We want the pressure at which the lattice parameter a of KLaZr2O6 (Pmm2) comes to 4.09 Å, give or take 0.01 Å, and we are finding it with MACE-MPA-0 in MACE. We can carry out the calculations at 0, 2, 4, 6 and 8 GPa, and at no other settings.

Starting from 0 GPa, we get 4.16 Å.

So far the result is too high. Since pressure usually shortens the lattice parameters, we moved to 4 GPa next, and that gave 4.13 Å.

A linear estimate from the last two runs points to about 9.3 GPa. The nearest available setting is 8 GPa, and it gives 4.09 Å.

With that inside the tolerance, we can stop. The search used three runs altogether.